Target: a maximum zone-centre phonon frequency without LO shift of 372.0 cm⁻¹, within 20.0 cm⁻¹. Candidates: 14 crystals of space group I-42m. Method: MACE-MPA-0 in MACE 0.3.16, one calculation at a time.

From earlier calculations, the volume per atom is known for every candidate. It is listed below.

| candidate | volume per atom (Å³) |
|---|---|
| NaLaGe2O6 | 11.056 |
| BaNbAl2O6 | 11.082 |
| Hf3NbO8 | 11.208 |
| SrSn2PbO6 | 13.831 |
| ZnCu2PbSe4 | 24.740 |
| Mn2InCuTe4 | 31.929 |
| Li2ZnSnS4 | 21.661 |
| Cu3BiTe4 | 29.491 |
| BaCaTi2O6 | 12.388 |
| YScAl2O6 | 9.949 |
| CaMgTi2O6 | 11.044 |
| NiP4C3 | 11.364 |
| Al2SnPbO6 | 10.933 |
| Zr3TiSe8 | 24.164 |

In crystals of space group I-42m, the maximum zone-centre phonon frequency without LO shift is mostly lower where the volume per atom is larger. Earlier results show this, and we use it to choose. The first candidate is NiP4C3. Its maximum zone-centre phonon frequency without LO shift comes out at 435.3 cm⁻¹. The last result is too high. So a crystal with a larger volume per atom is next: SrSn2PbO6, with 13.831 Å³. It gives 670.8 cm⁻¹. For SrSn2PbO6 the value went the wrong way. The rule of thumb failed here. The volume per atom is not the only factor. The search continues. Since the result is too high, the next candidate has a larger volume per atom. This is Li2ZnSnS4, with 21.661 Å³. Its result: 378.5 cm⁻¹. The result is within the tolerance. The search ends with this crystal.